The aim is to find the thickness of a film with (100) faces at which the electron affinity of CsCSN (Pnma) reaches 1.325 eV, within 0.010 eV. Calculations with revTPSS in VASP answer this. The geometries used here come from an earlier relaxation with r2SCAN. The search is restricted to 4, 7.9, 11.9 and 15.9 Å, since runs are possible at these settings alone.

A first calculation is made at 11.9 Å. It yields 1.067 eV. The result lies below the target. To find the direction, a second run follows at 15.9 Å, giving 1.024 eV. The search must go the other way. The run at 4 Å gives 1.319 eV. At 4 Å, the value 1.319 eV lies within the tolerance. The search ends after three runs.